Finding the pressure at which AlIn2N3 (Cmc2_1) reaches the wanted band gap

This report tracks a search for the pressure that brings the band gap of AlIn2N3 (Cmc2_1) to 0.704 eV within 0.020 eV, using PBE in VASP 6.6.1. At present, runs can be done only at 0, 5, 10 and 20 GPa.

Run 1 at 0 GPa gives 0.497 eV.

Since the first run, at an extreme setting, came out too low, settings on only one side are left. Next: 10 GPa, giving 0.708 eV. That lies within tolerance of the target of 0.704 eV. The search ends after two runs.